At which pressure does the lattice parameter b of Si2CO6 (C2) reach 4.64 Å, within 0.01 Å? We answer this with LDA calculations in VASP 6.6.1. Settings available for runs: 0, 2, 4, 6 and 8 GPa. Intermediate values are not covered.

The first run, at 0 GPa, gives 4.80 Å. The current result is too high, and pressure usually shortens the lattice parameters. The search therefore moves to 2 GPa and obtains 4.76 Å.

The last two runs, joined by a straight line, point to about 8.0 GPa. The closest setting we can use is 8 GPa, giving 4.64 Å. The result lies within the tolerance, and the search ends after three runs.